Using WC in FLEUR, we look for the biaxial strain in the (001) plane that brings the band gap of VCoSi (half-Heusler) to 0.488 eV, within 0.009 eV. The crystal structures were relaxed beforehand with PBEsol. Any answer must be taken from the settings that can actually be run, which are -3, -2, -1 and 0 %.

A first calculation at 0 % yields 0.544 eV.

The first run used the setting at one end of the range, and its value came out too high. That leaves only the settings on one side, so -1 % is tried next. It gives 0.492 eV.

The result lies within the tolerance, which ends the search after two runs.